The target was a work function of 4.587 eV, with a tolerance of 0.050 eV, and the candidates were 12 films that contain silicon. Each run used PBE in Quantum ESPRESSO and covered a single candidate. Earlier calculations had given the mean nearest-neighbour distance for every candidate. These values are collected in the following table.

```
candidate       crystal structure                    film  mean nearest-neighbour distance (Å)
NiIrSi2(010)               Pmc2_1                   6.0 Å                               2.2997
Ru2SiGe(100)                 P2_1                   9.6 Å                               2.4489
LaIrSi3(100)                 I4mm                   4.3 Å                               2.5433
NiSi(100)                    Pnma                  10.4 Å                               2.2848
MnIrSi(010)                  Pnma                   5.8 Å                               2.4316
WSiC2(11-20)                  R3m                   7.8 Å                               1.8967
ZrPtSi2(100)               Pmn2_1                   4.1 Å                               2.5179
MoSi2(001)                 I4/mmm                   7.9 Å                               2.5374
TaW2Si2Ge(010)                  –  8 Å, Ta at the surface                               2.6718
LaScSi(100)                I4/mmm                   4.3 Å                               2.8028
Ta3Si4Ge2(001)                 C2                  13.3 Å                               2.6023
WSiGe(010)                      –  8 Å, Ge at the surface                               2.5911
```

Earlier data on films that contain silicon showed a larger mean nearest-neighbour distance mostly paired with a smaller work function. The next candidate was chosen with this in mind.

For the first candidate, WSiGe(010), the calculation gave 4.315 eV. The last value fell short of the target, so Ru2SiGe(100), with its smaller mean nearest-neighbour distance of 2.4489 Å, was calculated next, giving 4.584 eV. With the value inside the tolerance around the target of 4.587 eV, this crystal was the answer, found after two runs.